Finding the strain along [001] under uniaxial stress that gives WMo3N4 (C2/m) the uniaxial stress we want

Suppose we want the uniaxial stress of WMo3N4 (C2/m) to be −10.36 GPa, give or take 1.00 GPa. What strain along [001] under uniaxial stress is needed? Calculations with PBEsol, using VASP 6.6.1, will tell us. You cannot pick any setting you like, though. A run can be carried out at -2, -1, +1 and +2 % only.

At +2 %, the first run comes out at 9.89 GPa. At the moment the value is too high. It helps to recall that more stretching needs more tensile stress. Following this, we choose −1 %, and the result is −5.33 GPa.

Using a linear estimate based on the last two runs, the target should lie at about −2.0 %. We try −2 %, the nearest available setting, which gives −10.79 GPa. This lies within the tolerance, so the search is finished after three runs.

To sum up, the following table gathers the runs described so far, listed in the order in which they were done.

| strain (%) | uniaxial stress (GPa) |
|---|---|
| 2 | 9.89 |
| −1 | −5.33 |
| −2 | −10.79 |